Which of 11 crystals of space group Pm has a band gap of 0.94 eV within 0.20 eV? The band gap is calculated with G0W0@PBE in VASP, one candidate at a time. Before the calculations, each structure was relaxed with PBEsol. The mean atomic mass of each candidate is already known:

| candidate | mean atomic mass (u) |
|---|---|
| KNaH2O2 | 16.02 |
| ZnBe2CdO4 | 32.48 |
| SiGe2SnO8 | 35.00 |
| ZrHf2TiO8 | 52.01 |
| Al2GaBP2N2 | 28.06 |
| Al2In2SeS3 | 57.34 |
| CuSbS2O8 | 31.45 |
| Ge4TeSeS2 | 70.15 |
| Ga3InS4 | 56.53 |
| RbNaH2O2 | 23.75 |
| CsNaH2O2 | 31.65 |

Among crystals of space group Pm, a higher mean atomic mass has mostly gone with a smaller band gap in earlier results. The choice is guided by this. First, RbNaH2O2 is calculated, giving 5.27 eV. A higher mean atomic mass should lower the result, so Al2In2SeS3 (57.34 u) is calculated next, giving 2.06 eV. Linearly, the last two results point to a mean atomic mass of about 69.06 u. Among the remaining candidates, Ge4TeSeS2 (70.15 u) is closest. It gives 0.20 eV. After three runs, the search (target: 0.94 eV) ended without a match. The results and the guiding rule point to a mean atomic mass between 57.34 u and 70.15 u, yet no remaining candidate lies in that interval. The closest result was 0.20 eV, for Ge4TeSeS2.